I looked for the biaxial strain in the (0001) plane that brings the mean nearest-neighbour distance of Hf3N2 (R3m) to 2.2337 Å, within 0.0004 Å, using PBEsol in CP2K. Runs are limited to -0.75, 0, +0.75 and +1.5 %, and no other settings are available.

I started at 0 % and got 2.2308 Å. The current value is too low, and stretching a crystal usually moves its atoms apart. That makes +0.75 % the sensible next step. It gave 2.2335 Å. That sits within the tolerance of the target, so no further runs are needed. Total: two runs.